# Setting the lattice parameter a of Co2NiRuSi8 (R3m) by pressure

For Co2NiRuSi8 (R3m), which pressure gives a lattice parameter a of 3.7459 Å within 0.0020 Å? Calculations with PBEsol in VASP answer this. We can run at 0, 2.5, 5 and 7.5 GPa and at no other setting.

The first run is at 0 GPa. It gives 3.7790 Å. The last result was too high. The next step follows because pressure usually shortens the lattice parameters. It is 5 GPa, which gives 3.7454 Å.

This is within the tolerance. The search ends after two runs. Between the runs, the interpolated setting for 3.7459 Å is about 4.93 GPa.